An elastic constant C12 of 20.06 GPa, within 3.00 GPa, is sought among 10 crystals that contain tin, calculating the candidates one by one with PBE in VASP. For each candidate the volume per atom is known from earlier calculations and appears in the following table.

| candidate | structure | volume per atom (Å³) |
|---|---|---|
| GeSnSeS | P4/mmm | 24.1 |
| Cs2SnPbCl6 | P4/mmm | 36.7 |
| CaSn3S4 | Pm-3m | 24.5 |
| PtSn3S8 | R-3m | 23.7 |
| WSn2 | P6_222 | 19.9 |
| Si6SnPb | R3m | 24.3 |
| Si3SnC4 | P3m1 | 11.9 |
| Si3Sn | P-4m2 | 23.9 |
| CaSc2SnO6 | R-3 | 13.5 |
| KLaSn2O6 | Fm-3m | 13.8 |

In crystals that contain tin, as earlier results show, the elastic constant C12 mostly falls as the volume per atom rises, being lower where the volume per atom is larger, and the choice follows this. Starting with WSn2, the result is 70.16 GPa. Since the result is too high, Cs2SnPbCl6 is taken next, with its larger volume per atom of 36.7 Å³. It gives 8.84 GPa. This result is too low, so a crystal with a smaller volume per atom is taken next: CaSn3S4, with a volume per atom of 24.5 Å³. It gives 18.71 GPa. With this value inside the tolerance, the search is complete after three runs.